Matching a target minimum direct gap within a set of crystals that contain magnesium

Which of 13 crystals that contain magnesium has a minimum direct gap of 2.7 eV, within 0.2 eV? We calculate the minimum direct gap with HSEsol in VASP 6.6.1, one candidate at a time. The atomic positions and cell shapes were relaxed with PBEsol first.

We already know the mean atomic mass of all candidates. They are listed below.

| candidate | mean atomic mass (u) |
|---|---|
| MgO (wurtzite) | 20 |
| Mg4HfN4 (P-43m) | 37 |
| Mg4TeSe3 (Cm) | 58 |
| Mg2SiS4 (spinel) | 29 |
| Mg3ZnO4 (C2/m) | 25 |
| MgSe (wurtzite) | 52 |
| MgHfTiO5 (C2/m) | 41 |
| MgHgSe2 (P3m1) | 96 |
| Sr2MgWO6 (I4/m) | 48 |
| MgHgTeSe (Pmm2) | 108 |
| Mg4CdSe4S (Imm2) | 56 |
| MgZn2Cd3O6 (P3m1) | 49 |
| MgZnO2 (R3m) | 30 |

To choose the next candidate, we use a trend seen in earlier results for crystals that contain magnesium: those with a higher mean atomic mass mostly have a smaller minimum direct gap.

First we calculate MgSe and obtain 3.5 eV.

The value is too high, so we choose Mg4CdSe4S, which has a higher mean atomic mass of 56 u. The calculation gives 3.1 eV.

Too high. Next is Mg4TeSe3, whose mean atomic mass is higher, at 58 u. Its result is 2.8 eV.

This lies within the tolerance of the target, so we have found our crystal.